**Finding a crystal with the wanted ionisation energy among films that contain sulfur**

I looked for a crystal among 12 films that contain sulfur with an ionisation energy of 5.578 eV, give or take 0.090 eV. Each candidate was calculated in turn with PBE0@PBE in GPAW. All structures come from an earlier relaxation with LDA.

I collected the band gap of the candidates from earlier calculations in this table:

```json
[
  {"candidate": "Li2Bi2Se3S(100)", "crystal structure": "Imm2", "film": "5.6 Å", "band gap (eV)": 2.222},
  {"candidate": "IrSbS(100)", "crystal structure": "Pmn2_1", "film": "3.8 Å", "band gap (eV)": 1.401},
  {"candidate": "NaAlSeS(11-20)", "crystal structure": "R3m", "film": "16.2 Å", "band gap (eV)": 3.595},
  {"candidate": "SiS2(110)", "crystal structure": "I-42d", "film": "5.7 Å", "band gap (eV)": 3.928},
  {"candidate": "LiAgS(100)", "crystal structure": "Cmcm", "film": "4.5 Å", "band gap (eV)": 4.127},
  {"candidate": "BaS(110)", "crystal structure": "rock salt", "film": "8.9 Å", "band gap (eV)": 3.826},
  {"candidate": "ZnCdHgS3(010)", "crystal structure": "Imm2", "film": "4.0 Å", "band gap (eV)": 3.463},
  {"candidate": "Si4SO7(110)", "crystal structure": "–", "film": "12 Å, S at the surface", "band gap (eV)": 5.202},
  {"candidate": "Ge3S2O4(101)", "crystal structure": "–", "film": "7 Å, S at the surface", "band gap (eV)": 2.628},
  {"candidate": "ZnCd2Te2S(010)", "crystal structure": "Imm2", "film": "8.6 Å", "band gap (eV)": 2.534},
  {"candidate": "MgZn2TeS2(010)", "crystal structure": "–", "film": "12 Å, Te at the surface", "band gap (eV)": 2.782},
  {"candidate": "Ga2S3(010)", "crystal structure": "Cc", "film": "6.3 Å", "band gap (eV)": 3.775}
]
```

Earlier results for films that contain sulfur show that those with a larger band gap mostly have a higher ionisation energy. I used this to guide the choice. The search starts at Si4SO7(110), whose ionisation energy is 8.325 eV. Since the result is above the target, I picked ZnCd2Te2S(010), with a smaller band gap of 2.534 eV. Its result is 5.932 eV. Linear estimate: band gap of about 2.139 eV. Nearest candidate left: Li2Bi2Se3S(100) (2.222 eV), result 5.563 eV. That matches the target of 5.578 eV within the tolerance, so this crystal is the one, found after three runs.